The target is a longitudinal speed of sound of 6.7 km/s, within 0.1 km/s, among 8 crystals that contain tin. Each candidate's longitudinal speed of sound is calculated in turn with PBEsol in GPAW. The mean nearest-neighbour distance for each candidate, from earlier calculations:

```
candidate     structure  mean nearest-neighbour distance (Å)
TiNiSn     half-Heusler                               2.5398
SiSn               Imm2                               2.5380
SnSb          rock salt                               3.0363
Hf2GeSnO8          Cmm2                               1.9831
CuAgSn           I4/mmm                               2.6927
CaAl2SnO6           R-3                               1.9589
Ni3Sn        Cu3Au type                               2.5993
SnPb2SeS2        I4/mmm                               2.9213
```

The choice of candidates rests on earlier results for crystals that contain tin: those with a larger mean nearest-neighbour distance mostly have a lower longitudinal speed of sound.

The search begins with CuAgSn, whose longitudinal speed of sound is 3.6 km/s. That is too low, so the next candidate has a smaller mean nearest-neighbour distance: CaAl2SnO6, at 1.9589 Å. It gives 7.2 km/s. A linear estimate through the last two results puts the mean nearest-neighbour distance at about 2.0608 Å. The nearest remaining crystal, Hf2GeSnO8 at 1.9831 Å, gives 6.7 km/s. This is the crystal I was looking for, so the search ends here.